The task is to find the shear strain between [11-20] and [1-100] at which ZnS (R3m) has a mean nearest-neighbour distance of 2.3133 Å, to within 0.0005 Å. The calculations use PBEsol in VASP 6.6.1. The runs were limited to 0, +2.25, +4.5 and +6.75 %, and any answer has to be chosen from among these settings.

A first calculation at 0 % yields 2.3198 Å. The search began at one boundary of the settings, where the value proved too high. Moving to the only side left, it tries +4.5 % and finds 2.3134 Å. With 2.3134 Å at +4.5 %, the target is met, and we stop after two runs.